Determination of the number of layers giving a set ionisation energy for LiHO (P4/nmm)

Target: an ionisation energy of 5.224 eV within 0.010 eV for LiHO (P4/nmm). Variable: number of layers. Calculations: r2SCAN+D3(BJ), VASP. Given: calculations can be carried out at 1, 2, 3 and 4 layers and at no intermediate or further setting.

At 4 layers, the first run gives 5.178 eV. Since the first run already sat at an end of the range and came out too low, every remaining candidate lies on one side of it. Next: 3 layers. Result: 5.218 eV. The result lies within the tolerance around the target 5.224 eV. The search stops after two runs.